For LiCuS (P6_3/mmc), which thickness of a film with (11-20) faces gives an ionisation energy of 6.171 eV within 0.070 eV? Calculations with B3LYP in the unnamed plane-wave code decide. Structural relaxation was done separately, with r2SCAN. Given: calculations can be carried out at 3.9, 5.8, 7.8 and 9.7 Å and at no intermediate or further setting.

The first run is at 9.7 Å and gives 6.489 eV.

Since the first run already sat at an end of the range and came out too high, every remaining candidate lies on one side of it. Next: 5.8 Å. Result: 6.204 eV. This is close enough to the target, and the search ends here after two runs.